**A computational search of films that contain tellurium for a specified ionisation energy**

This search targets an ionisation energy of 6.087 eV, within 0.050 eV, among 9 films that contain tellurium. Each candidate is calculated separately with r2SCAN in VASP 6.6.1. Prior relaxation of the structures used PBE.

Below, each candidate is given with its band gap from prior calculations.

| candidate | crystal structure | film | band gap (eV) |
|---|---|---|---|
| BaTe(110) | rock salt | 22.6 Å | 1.61 |
| Pb3TeSe2(010) | C2/m | 13.4 Å | 0.98 |
| Rb2TeCl6(111) | Fm-3m | 6.1 Å | 3.02 |
| Ge2TeS(010) | Cm | 6.0 Å | 0.94 |
| CdTe(11-20) | wurtzite | 11.6 Å | 1.83 |
| HgTe(110) | zinc blende | 11.8 Å | 0.56 |
| Mg5Te2S3(100) | I-4m2 | 8.6 Å | 2.68 |
| GeSnTeS(010) | Cm | 8.4 Å | 1.01 |
| TlAgTe(010) | Pnma | 9.9 Å | 1.53 |

Earlier results for films that contain tellurium show that a larger band gap mostly goes with a higher ionisation energy, which guides the choice of candidates. Starting with Ge2TeS(010), we obtain an ionisation energy of 5.157 eV. To raise the result, the search moves to a larger band gap with Mg5Te2S3(100) (2.68 eV), which gives 5.676 eV. Since the value lies below the target, we choose Rb2TeCl6(111), a crystal with a larger band gap (3.02 eV). It returns 6.398 eV. Outcome of the search: no match. The guiding rule and the data so far call for a band gap between 2.68 eV and 3.02 eV. No untried candidate lies in this window. Across three runs, the closest value, 6.398 eV, was obtained for Rb2TeCl6(111).